Screening crystals that contain oxygen by band gap

The question is which of the 12 crystals that contain oxygen reaches a band gap of 2.3 eV within 0.2 eV. Each candidate gets its own calculation with DD-PBE0 in VASP. The structures were relaxed with PBEsol before these calculations.

The candidates and their known mean atomic mass are as follows:

| candidate | mean atomic mass (u) |
|---|---|
| Si3GeO8 (Cmmm) | 24 |
| KTlO (C2/m) | 86 |
| Sr2NiPtO6 (P-3m1) | 53 |
| VZnO3 (Cmcm) | 33 |
| SiO2 (P3_221) | 20 |
| Si3SnO8 (Cmmm) | 28 |
| KLiNb2O6 (R3) | 33 |
| Ba2TiPbO6 (Fm-3m) | 63 |
| ZnGeO3 (R-3) | 37 |
| ZrSi3O8 (Cmmm) | 25 |
| SiO2 (fluorite) | 20 |
| Ba2ZrTiO6 (Fm-3m) | 51 |

Among crystals that contain oxygen, those with a higher mean atomic mass mostly have a smaller band gap. Earlier results show this. The search uses it.

Ba2ZrTiO6 goes first and gives 4.0 eV. The value is too high. So the next pick is Ba2TiPbO6, whose mean atomic mass is higher, at 63 u. It gives 3.0 eV. The result lies above the target. Next is KTlO, with a higher mean atomic mass of 86 u. It gives 2.2 eV. This is the crystal sought. The search took three runs.